The aim here is to find the pressure that gives TaReMo2S8 (P2/m) a mean nearest-neighbour distance of 2.417 Å within 0.001 Å. All calculations were done with r2SCAN+D3(BJ) in VASP. Only 0, 1.5, 3 and 4.5 GPa can be used as settings.

A first run at 4.5 GPa results in 2.403 Å. The value so far is too low. Since pressure usually brings the atoms closer together, I moved to 3 GPa, which gave 2.407 Å. A straight line through the last two runs reaches the target at about -0.7 GPa. The nearest available setting is 0 GPa, which gives 2.417 Å. The value is within the tolerance, so the search was complete after three runs.